At which biaxial strain in the (0001) plane does the density of SnS2 (CdI2 type) reach 4.551 g/cm³? A deviation of 0.004 g/cm³ is allowed. The runs use PBE+D3(BJ) in Quantum ESPRESSO. The settings at which a calculation may be performed are restricted to -1, -0.5, 0, +0.5 and +1 %.

The first run is at 0 %. It gives 4.508 g/cm³.

So far the result was too low. It is known that stretching a crystal usually lowers its density. That pointed to -1 % as the next setting. The run gave 4.551 g/cm³.

The target is met within the tolerance. That ends the search after two runs.